Selecting from crystals of space group P-42m that contain oxygen by formation energy

Our task is to find, among 17 crystals of space group P-42m that contain oxygen, a crystal whose formation energy is −1.365 eV/atom, within 0.100 eV/atom. Each candidate is calculated in turn with PBEsol, using VASP 6.6.1.

We start from values of volume per atom that were already calculated for every candidate:

```json
[
  {"candidate": "ZrHf2TiO8", "volume per atom (Å³)": 10.594},
  {"candidate": "Cu8SO3", "volume per atom (Å³)": 14.017},
  {"candidate": "ZrHf2GeO8", "volume per atom (Å³)": 10.548},
  {"candidate": "ZrTi3O8", "volume per atom (Å³)": 10.023},
  {"candidate": "Ag8SO3", "volume per atom (Å³)": 18.930},
  {"candidate": "ZrHf2MoO8", "volume per atom (Å³)": 10.649},
  {"candidate": "Hf2TiGeO8", "volume per atom (Å³)": 10.128},
  {"candidate": "ZrHf3O8", "volume per atom (Å³)": 10.867},
  {"candidate": "Li2AuAsO4", "volume per atom (Å³)": 12.222},
  {"candidate": "Li8SO3", "volume per atom (Å³)": 13.992},
  {"candidate": "Hf2TiMoO8", "volume per atom (Å³)": 10.332},
  {"candidate": "Zr2HfTiO8", "volume per atom (Å³)": 10.684},
  {"candidate": "LaScAl4Bi2O12", "volume per atom (Å³)": 10.412},
  {"candidate": "Au8SO3", "volume per atom (Å³)": 18.545},
  {"candidate": "ZrHf2SiO8", "volume per atom (Å³)": 10.311},
  {"candidate": "NaAgO", "volume per atom (Å³)": 18.786},
  {"candidate": "Zr3HfO8", "volume per atom (Å³)": 11.021}
]
```

For crystals of space group P-42m that contain oxygen, earlier results suggest that volume per atom and formation energy mostly rise together. A candidate with a larger volume per atom is therefore likely to have a higher formation energy, and we choose accordingly. First we calculate Cu8SO3 and find −0.317 eV/atom. The value lies above the target. Moving to a smaller volume per atom, we calculate Zr3HfO8, whose volume per atom is 11.021 Å³, and get −3.568 eV/atom. A straight line through the last two results puts the target at a volume per atom of about 13.051 Å³. Among the crystals left, Li2AuAsO4 comes nearest, with 12.222 Å³, and it gives −1.310 eV/atom. The search is finished, since this crystal comes close enough to −1.365 eV/atom. It took three runs.